I wanted to find the biaxial strain in the (001) plane at which RbKY2Cd2As4 (Cm) had a band gap of 0.82 eV, to within 0.02 eV, and ran PBE calculations in SIESTA 5.4.2 to find it. The geometries came from an earlier relaxation with PBEsol. The set of settings open to calculation was -1.5, 0, +1.5 and +3 %, and nothing else.

The first run, at 0 %, gave 0.78 eV. Too low, and one point was not enough to know the direction. A second run at -1.5 % gave 0.87 eV. No setting hit the target. The results for -1.5 % and 0 %, which are neighbours among the available settings, bracketed 0.82 eV, but neither was within the tolerance. The closest was 0 % at 0.78 eV, and a straight line between the two results reaches the target at about -0.7 %.